We asked at which biaxial strain in the (110) plane the band gap of CsCl (CsCl type) reaches 4.72 eV, to within 0.01 eV, and answered this with LDA calculations in VASP. Only the settings -4.5, -3, -1.5 and 0 % are accessible in these calculations.

The first run, at 0 %, gives 4.97 eV. Because the first run was made at an extreme setting and its value came out too high, the search can move in one direction only. With -1.5 %, the result is 4.89 eV. The linear estimate based on the last two runs is about -4.7 %. At -4.5 %, the nearest setting available, the result is 4.72 eV. That result lies within the tolerance, so the search stops after three runs.